### Finding the share of Ge replaced by Si that gives MnPdGe (P-62m) a chosen maximum atomic spin moment

The task is to find the share of Ge replaced by Si at which the maximum atomic spin moment of MnPdGe (P-62m) reaches 3.71 μB, within 0.02 μB. We answer this with PBE calculations in CP2K. The relaxation of the structures was carried out with LDA, before the calculations reported here. The available settings are 0, 33.3, 66.7 and 100 %. Calculations at any other setting cannot be requested.

A first run at 0 % yields 3.85 μB.

The first run used the setting at one end of the available range, and its result was too high. That leaves only the settings on one side, so the workflow moves on to 66.7 %, which gives 3.67 μB.

Since the results at 0 % and 66.7 % bracket the target, we try 33.3 %, which lies between them, and get 3.77 μB.

No available setting meets the tolerance. The neighbouring settings 33.3 % and 66.7 % bracket the target of 3.71 μB, yet both miss it. Of these, 66.7 % comes closest with 3.67 μB. Interpolating linearly between their results puts the target at about 53 %.

The following table gives each run from the steps above, in the order in which they were made.

```json
[
  {"share replaced (%)": 0, "max. spin moment of an atom (μB)": 3.85},
  {"share replaced (%)": 66.7, "max. spin moment of an atom (μB)": 3.67},
  {"share replaced (%)": 33.3, "max. spin moment of an atom (μB)": 3.77}
]
```